To find the biaxial strain in the (0001) plane at which CaGaSiH (P3m1) has a maximum zone-centre phonon frequency without LO shift of 1162.2 cm⁻¹ (within 0.6 cm⁻¹), I ran PBEsol calculations in GPAW 26.7.0. The set of possible settings is fixed: -3, -1.5, 0, +1.5 and +3 %.

At 0 %, the first calculation gives 1159.4 cm⁻¹. That is too low, and one run does not show which way to go, so the second run is at +3 %. It gives 1151.4 cm⁻¹. A linear estimate from the last two points puts the target near -1.0 %. The closest setting that can be run is -1.5 %, and it gives 1162.1 cm⁻¹. That meets the target within the tolerance, and the search ends there.